The aim here is to find the biaxial strain in the (001) plane at which Ga2AsP (P-4m2) has an elastic constant C11 of 145.66 GPa, within 0.80 GPa. The calculations use PBEsol in Quantum ESPRESSO. We only have calculations at 0, +0.75, +1.5 and +2.25 %, so those are the settings to choose from.

We start at +1.5 %, which gives 140.05 GPa. This is too low. A single run can't tell us which way to move, so the next run is at 0 %, giving 150.67 GPa.

Drawing a straight line through the last two results puts the target near +0.71 %. The nearest setting we can use is +0.75 %, with a result of 145.16 GPa. That counts as a match for the target, and the search ends here after three runs.